### Search over pressure for a target density in TaNbIn2Se4 (P-6m2)

We asked at which pressure the density of TaNbIn2Se4 (P-6m2) reaches 7.553 g/cm³, to within 0.030 g/cm³, and answered this with MACE-MPA-0 calculations in MACE. The setting can take only the values 0, 1.5, 3 and 4.5 GPa, and no other values were available for the calculations.

We started at 0 GPa, which gives 7.005 g/cm³. At this point the value is too low. It is known that pressure raises the density. Following this, we chose 3 GPa, which gives 7.377 g/cm³. Fitting a straight line to the last two points gives an estimate of about 4.4 GPa. The next run is at the nearest available setting, 4.5 GPa, and gives 7.551 g/cm³. This meets the target of 7.553 g/cm³: the run at 4.5 GPa gives 7.551 g/cm³. The search needed three runs.